We look for a minimum direct gap of 3.0 eV, within 0.1 eV, among 12 crystals of space group P3m1. The minimum direct gap is calculated with HSE06 in PySCF, one candidate at a time. The crystal structures were relaxed beforehand with a different method, r2SCAN+D3(BJ). For each candidate we already know the mean atomic mass. The table lists it.

| candidate | mean atomic mass (u) |
|---|---|
| GaIn3S4 | 68 |
| ZrSnS4 | 56 |
| Ga3InSe4 | 80 |
| Hf2Se3S | 104 |
| Al4Se3S | 47 |
| Ga3InTe4 | 104 |
| TiSnS4 | 49 |
| HfSnS4 | 71 |
| GeSeS | 61 |
| GaIn3Se3S | 85 |
| GaIn3Te4 | 116 |
| GeSnSe3S | 77 |

To choose, we use what earlier results show for crystals of space group P3m1. Those with a higher mean atomic mass mostly have a smaller minimum direct gap.

We start with GaIn3Te4. The result is 0.7 eV. This is too low, so we go to a crystal with a lower mean atomic mass. That is Al4Se3S, with 47 u. Its result is 3.0 eV. That is close enough to 3.0 eV. This crystal is the one we wanted.